At what pressure does the lattice parameter b of CoPt2RuSi4 (Pm) reach 3.2907 Å, within 0.0030 Å? Calculations with PBEsol in VASP answer this. Runs are possible only at 0, 1.5, 3, 4.5 and 6 GPa.

The first setting tried is 3 GPa. It yields 3.2625 Å. So far the result is too low. We know that pressure usually shortens the lattice parameters. That points to 1.5 GPa, which gives 3.2766 Å.

A straight line through the last two runs reaches the target near 0.0 GPa. The nearest available setting is 0 GPa, which gives 3.2894 Å. This is within the tolerance. The search ends.